Target: volume per atom of Ti2NbN3 (Immm) at 9.41 Å³ ± 0.02 Å³. Variable: biaxial strain in the (010) plane. Method PBEsol, program VASP 6.6.1. Runs are available only at -3, -2, -1 and 0 %.

First run at 0 % gives 9.72 Å³. −1 % was chosen next because stretching a crystal usually gives it more volume and the value so far is too high. It gives 9.56 Å³. Estimate by straight line: −1.9 %. Next run at −2 %: 9.40 Å³. Result 9.40 Å³ at −2 %, within tolerance. Search ends.